# Selecting from films that contain sulfur by ionisation energy

This section describes a search among 16 films that contain sulfur for an ionisation energy of 6.16 eV, within a tolerance of 0.10 eV. Each candidate was calculated in turn with PBE as implemented in GPAW. From earlier calculations, the mean nearest-neighbour distance of each candidate is known. We list these values here.

```
candidate        crystal structure    film  mean nearest-neighbour distance (Å)
Na2Bi2TeS3(010)                 Cm  10.4 Å                               2.7117
Na2SO4(001)                   Fddd  12.5 Å                               1.7466
ZnCd2S3(11-20)                P3m1   6.1 Å                               2.4036
MgSnPb4S6(110)                P2/m   3.6 Å                               2.6091
BaS(110)                 rock salt   9.1 Å                               3.0429
ZnHgSeS(11-20)                 R3m   6.2 Å                               2.3896
GaInS3(010)                     Cm   7.6 Å                               2.3398
LiScS2(11-20)                 R-3m   5.5 Å                               2.4759
ZrTiS4(010)                 P2_1/m   3.7 Å                               2.3239
NaS2(110)                    I-42d   3.4 Å                               2.3181
Zn3Se2S(10-10)              P6_3mc  10.3 Å                               2.3765
Ge2TeS(010)                     Cm  12.1 Å                               2.5284
MnZnSO(11-20)                 P3m1   3.6 Å                               2.0044
CuInS2(110)                  I-42d   5.9 Å                               2.3098
TiSnS4(110)                   Imma   7.6 Å                               2.4019
BiS2(001)                     C2/m  13.2 Å                               2.4222
```

In earlier results for films that contain sulfur, the mean nearest-neighbour distance and the ionisation energy mostly move in opposite directions, so that a larger mean nearest-neighbour distance goes with a lower ionisation energy. We use this to pick candidates.

The first candidate is BaS(110), whose ionisation energy comes out as 3.92 eV. The result falls short of the target, which points to a crystal with a smaller mean nearest-neighbour distance. For GaInS3(010), with 2.3398 Å, the value is 6.26 eV. The search is complete: this is the crystal being looked for.